Choice of the strain along [001] under uniaxial stress for a prescribed volume per atom of SrCaO4 (I422)

At which strain along [001] under uniaxial stress does SrCaO4 (I422) attain a volume per atom of 12.39 Å³ (tolerance 0.02 Å³)? This is addressed with PBEsol calculations performed in Quantum ESPRESSO. Calculations are available only at the following settings: -1.5, 0, +1.5 and +3 %.

The search starts at +3 %, giving 12.66 Å³. It is known that stretching a crystal usually gives it more volume. As the value so far is too high, the search moves to +1.5 %, which gives 12.52 Å³. The linear estimate is +0.1 %. The nearest setting, 0 %, is calculated next and gives 12.39 Å³. With 12.39 Å³ at 0 %, the search ends after three runs.